This entry records a search over share of S replaced by Te for GaCuS2 (I-42d). The target is a lattice parameter a of 5.435 Å, within 0.040 Å, and each run is a PBEsol calculation in the unnamed plane-wave code. The available runs cover 0, 25, 50, 75 and 100 % and nothing in between.

The first run, at 50 %, gives 5.629 Å. The result lies above the target. I do not yet know which way to go, so I try 100 %, which gives 5.984 Å. From a straight line through the last two runs I expect the target near 23 %, so I go to 25 %, the closest available. The result is 5.453 Å. That is within the tolerance, so I ended the search here after three runs.

Below is the full set of runs mentioned above, from first to last.

| share replaced (%) | a (Å) |
|---|---|
| 50 | 5.629 |
| 100 | 5.984 |
| 25 | 5.453 |